I look for a Debye temperature of 219.18 K, within 6.00 K, among 10 crystals that contain platinum. Each candidate is calculated separately with MACE-MPA-0+D3(BJ) in MACE. Known mean nearest-neighbour distances of the candidates, from earlier calculations:

<table>
<tr><th>candidate</th><th>structure</th><th>mean nearest-neighbour distance (Å)</th></tr>
<tr><td>Cs2PtI6</td><td>Fm-3m</td><td>3.005</td></tr>
<tr><td>ScAgPt3O8</td><td>R3m</td><td>2.058</td></tr>
<tr><td>K2PtI2Br2</td><td>Cmmm</td><td>2.770</td></tr>
<tr><td>TiPtSe2S2</td><td>P2/m</td><td>2.446</td></tr>
<tr><td>Li2PtH4</td><td>I4/mmm</td><td>1.811</td></tr>
<tr><td>K2PtI3Br</td><td>Amm2</td><td>2.799</td></tr>
<tr><td>Ca2TiPtO6</td><td>C2/m</td><td>2.062</td></tr>
<tr><td>ZrPtSn</td><td>half-Heusler</td><td>2.748</td></tr>
<tr><td>La4Pt4BiSb3</td><td>P-43m</td><td>2.914</td></tr>
<tr><td>InAgPt3O8</td><td>R3m</td><td>2.067</td></tr>
</table>

Previous results for crystals that contain platinum link mean nearest-neighbour distance and Debye temperature. Those with a larger mean nearest-neighbour distance mostly have a lower Debye temperature, and I choose on that basis. Starting with K2PtI2Br2: 128.98 K. Below target. The next choice is TiPtSe2S2, with a smaller mean nearest-neighbour distance of 2.446 Å, giving 218.90 K. This is the crystal I was looking for.